At which strain along [100] under uniaxial stress does the band gap of Mg3Te2Se (Imm2) come to 1.995 eV, within 0.008 eV? Runs with LDA in CP2K 2026.2 were made to find out. Runs were possible only at the following settings: -1.5, 0, +1.5 and +3 %.

The run at 0 % came first and gave 1.928 eV. The value was too low. With only one run, the direction was unknown, so a second run followed at +3 %, giving 2.029 eV.

A linear estimate from the last two runs put the target at about +2.0 %. The run was made at +1.5 %, the nearest available, and gave 2.001 eV. This was within the tolerance, and the search ended after three runs.